**Setting the volume per atom of N (C2/c) by adjustment of the pressure**

We seek the pressure at which N (C2/c) attains a volume per atom of 14.2 Å³, within 0.4 Å³, using rVV10 calculations in the unnamed code. Calculations are, however, available only at 0, 2, 4, 6 and 8 GPa, so the answer must be drawn from these settings alone.

Starting at 0 GPa, one obtains 19.9 Å³. 2 GPa is the setting taken next. The reasoning is straightforward: the value is at present too high, and pressure lowers the volume per atom. At 2 GPa the calculation gives 15.8 Å³.

Since the previous step fell short, the setting is advanced to 4 GPa, where the result is 14.3 Å³. This falls within the tolerance, and the search concludes after three runs.